**Searching among films with (001) faces for a crystal with a set ionisation energy**

The task is to find, among 11 films with (001) faces, one with an ionisation energy of 5.55 eV to within 0.09 eV. I run PBEsol in VASP for one candidate after another. The geometries come from a prior relaxation carried out with PBE. The band gap of each candidate is known from earlier calculations and is listed below.

```
candidate	crystal structure	film	band gap (eV)
AlGaS3(001)	C2/m	20.6 Å	1.312
Ti3S2O4(001)	–	7 Å, S at the surface	1.051
Ge(001)	P4_32_12	7.2 Å, H-capped	1.397
CaMoO4(001)	I4_1/a	5.8 Å	3.592
TaNO(001)	P2_1/c	7.7 Å	1.905
ZrO2(001)	P2_1/c	8.0 Å	3.888
AgCl(001)	rock salt	14.0 Å	0.870
ScAl2InO6(001)	P2_1/c	10.3 Å	1.702
HfO2(001)	I4_1/amd	13.2 Å	3.467
PdTe2(001)	Pa-3	6.8 Å	0.172
Mg2ZnO3(001)	Immm	13.6 Å	1.395
```

I choose the next candidate using a trend seen earlier for films with (001) faces: where the band gap is larger, the ionisation energy is mostly higher as well.

1. The first candidate is Ti3S2O4(001), with an ionisation energy of 6.90 eV.
2. Too high, so I move to a smaller band gap and pick PdTe2(001) (0.172 eV). The result is 4.94 eV.
3. Linear estimate from the last two runs: a band gap of about 0.446 eV. Of those left, AgCl(001) (0.870 eV) is nearest and gives 5.56 eV.

With this crystal the search is complete after three runs.